# A crystal with the chosen density of states near the Fermi level among films that contain lanthanum

The question is which of 10 films that contain lanthanum has a density of states near the Fermi level of 0.54 states/eV per atom, within 0.03 states/eV per atom. The density of states near the Fermi level is calculated for one candidate at a time with PBE in the unnamed code. For each candidate, the table below lists the mean nearest-neighbour distance from earlier calculations.

```
candidate	crystal structure	film	mean nearest-neighbour distance (Å)
LaY(11-20)	R3m	7.4 Å	3.50
La2AlGa3Ni2(100)	Cmmm	8.5 Å	2.59
La2CoRuO6(010)	P2_1/c	8.6 Å	2.06
LaAs(110)	rock salt	6.6 Å	3.04
NaLaNi2O4(010)	Amm2	9.1 Å	1.96
LaMn2Si2(101)	I4/mmm	11.3 Å	2.50
LaInPt(10-10)	P-62m	20.2 Å	2.94
Ba5LaAl4Si4(010)	–	10 Å, La at the surface	2.86
LaC2(110)	I4/mmm	8.4 Å	1.75
LaIrGe3(100)	I4mm	6.7 Å	2.60
```

The choice is guided by earlier results for films that contain lanthanum. In these, crystals with a larger mean nearest-neighbour distance mostly also have a higher density of states near the Fermi level. I start with LaC2(110), which gives 0.34 states/eV per atom. That is too low, so the next candidate should have a larger mean nearest-neighbour distance: La2CoRuO6(010), with 2.06 Å. It gives 0.54 states/eV per atom. This is the crystal that was looked for, so the search ends here.